I want to know at which strain along [110] under uniaxial stress the mean nearest-neighbour distance of Si (diamond) reaches 2.3418 Å, within 0.0009 Å. I answer this with modified Tersoff calculations in LAMMPS. The available runs cover -2.4, -1.2, 0, +1.2 and +2.4 % and nothing in between.

At 0 % the result is 2.3508 Å.

At this point the value was too high, and it is known that stretching a crystal usually moves its atoms apart. Following that, I tried -2.4 %, which gave 2.3341 Å.

Drawing a straight line through the last two results puts the target at about -1.3 %. At -1.2 %, the nearest setting I can use, the result is 2.3417 Å.

That is close enough, so no further runs were needed.